# Searching crystals of space group I-42d for a target lattice parameter c

Which of 13 crystals of space group I-42d had a lattice parameter c of 11.616 Å, within 0.080 Å? To find out, we calculated the lattice parameter c of one candidate at a time, using N12 in VASP 6.6.1. Before starting, we collected the known mean atomic mass of each candidate in a table.

```
candidate  mean atomic mass (u)
AgGaS2                     60.4
MgGeBi2                   128.7
Cd2SeS                     84.0
MgGeSb2                    85.1
AlAuS2                     72.0
GaAgSe2                    83.9
InCuSe2                    84.1
ZnSnSb2                   106.9
Zn2SeS                     60.4
AlInP2                     50.9
CdGeAs2                    83.7
Hg2SeS                    128.1
Mg2SeS                     39.9
```

We used a trend seen in earlier results for crystals of space group I-42d: those with a higher mean atomic mass mostly had a larger lattice parameter c. This guided which candidate we picked.

We started with MgGeBi2. Its lattice parameter c was 12.547 Å. The last value was too high, so we looked for a lower mean atomic mass. With 85.1 u, MgGeSb2 fit, and it gave 12.102 Å. Since the value was too high, the next candidate needed a lower mean atomic mass. We took AlAuS2 (72.0 u), which gave 10.479 Å. A straight line through the last two results put the target at a mean atomic mass of about 81.2 u. Of the candidates left, CdGeAs2 came nearest (83.7 u), and it gave 11.298 Å. We drew a straight line through the last two results. It reached the target at a mean atomic mass of about 88.2 u, so we took InCuSe2, the closest remaining candidate at 84.1 u. It gave 11.628 Å. This was the crystal we had been looking for, so the search stopped here.